SiSn7 (Cm): finding the biaxial strain in the (001) plane that gives the wanted in-plane stress

Here we look for a biaxial strain in the (001) plane that brings the in-plane stress of SiSn7 (Cm) to 1.2 GPa. The tolerance is 0.1 GPa. The runs use PBEsol in SIESTA 5.4.2. Only a fixed set of settings can be run: -1.5, -0.75, +0.75 and +1.5 %.

Our first setting is +0.75 %. It gives 0.6 GPa. The last value was too low. Since more stretching needs more tensile stress, the right move is toward +1.5 %. The result there is 1.2 GPa. Good, that is within the tolerance. No more runs are needed.